This search looks for the biaxial strain in the (0001) plane at which the strain normal to the plane of TaNb6N7 (P-6m2) equals −0.4 % within 0.1 %. Each run is a PBE calculation in VASP. In this workflow I am limited to the settings -2.4, -1.2, +1.2 and +2.4 %.

The first run, at −2.4 %, gives 0.9 %. At this point the result was too high. It is known that a crystal that is stretched in a plane usually gets thinner across it, so the next run used +1.2 % and gave −0.4 %. This result is close enough to the target of −0.4 %, and I end the search after two runs.